This example shows how to search for the pressure that brings the change in volume per atom of ZrTiIr4 (F-43m) to -3.4 %, within 0.2 %. Each run is a PBEsol calculation in VASP. Only the following settings are available for the runs: 5, 10, 15 and 20 GPa.

We begin at 15 GPa, which gives -4.8 %. That is too low, and a single run cannot tell us which way to go, so we make a second run at 5 GPa. It gives -1.7 %.

If we draw a straight line through the last two results, it meets the target at roughly 10.5 GPa. We therefore run at 10 GPa, the closest available setting, and get -3.3 %. The result is close enough to the target value of -3.4 %, so no further runs are needed.